### Screening crystals of space group P-42_1m by effective hole mass

The target is an effective hole mass of 1.728 mₑ, within 0.020 mₑ, and the candidates are 8 crystals of space group P-42_1m. Calculations with PBE in Quantum ESPRESSO 7.5 are run for one of them at a time. The following table lists the minimum direct gap for each candidate, taken from earlier calculations.

```
candidate  minimum direct gap (eV)
TiGeO4                        1.49
HgWTeO6                       2.43
HfGeO4                        2.28
HfSnO4                        2.39
TiSiO4                        1.61
ZrTiO4                        2.43
ZrHfO4                        3.77
HfSiO4                        3.22
```

Among crystals of space group P-42_1m, a larger minimum direct gap has mostly gone with a larger effective hole mass in earlier results. We use this to decide which candidate to try. The search begins with ZrTiO4, whose effective hole mass turns out to be 2.621 mₑ. Too high. The next candidate, TiGeO4, has a smaller minimum direct gap of 1.49 eV and gives 1.740 mₑ. That matches the target of 1.728 mₑ, so this crystal is the one sought.